# Shear strain between [1-100] and [0001] as a control parameter for the band gap of LaZnAgAs2 (P3m1)

The question addressed here is at which shear strain between [1-100] and [0001] the band gap of LaZnAgAs2 (P3m1) reaches 0.249 eV, within 0.009 eV. It is answered by PBE calculations in VASP 6.6.1. Within the present scheme, calculations are possible exclusively at 0, +1.8, +3.6 and +5.4 %.

At +5.4 %, the first calculation yields 0.390 eV.

The search began at an extreme of the available settings. The value obtained there was too high, which leaves only settings on one side. Of these, +3.6 % is taken next and gives 0.322 eV.

A linear estimate from the last two runs gives about +1.7 %. Since +1.8 % is the nearest available setting, it is used next, yielding 0.246 eV.

The target is reached at +1.8 %, where the value is 0.246 eV. In total, three runs were required.